The aim is to find the strain along [1-100] under uniaxial stress at which SnS2 (CdI2 type) has a volume per atom of 22.014 Å³, to within 0.010 Å³. Each run uses PBEsol+D3 in SIESTA 5.4.2. Results can be obtained at -1, 0, +1 and +2 %, but not at intermediate settings.

Run one is made at 0 % and gives 21.873 Å³. It is established that stretching a crystal usually gives it more volume. With the value so far too low, the search continues at +1 %. The result is 21.948 Å³. The last two runs, joined by a straight line, meet the target near +1.9 %. Of the available settings, +2 % is closest. It gives 22.018 Å³. The search ends here, after three runs. The result is within the tolerance.